**Tuning the lattice parameter a of AlGa5N6 (P31m) by share of Ga replaced by In**

I need the share of Ga replaced by In at which AlGa5N6 (P31m) has a lattice parameter a of 6.00 Å, with a tolerance of 0.03 Å. To find it I ran PBEsol calculations in Quantum ESPRESSO at several settings. I can run the calculation at 0, 20, 60, 80 and 100 % and at no other setting.

The first run, at 60 %, gives 5.80 Å. The value is below the target. With only one point I cannot tell which way to move, so I ran a second calculation at 20 %, which gives 5.59 Å. A linear estimate from the last two points puts the target near 98 %. I ran the closest setting, 100 %, and got 6.00 Å. That meets the target within tolerance. I ended the search after three runs.

All runs from the steps above appear below in chronological order.

```
share replaced (%),a (Å)
60,5.80
20,5.59
100,6.00
```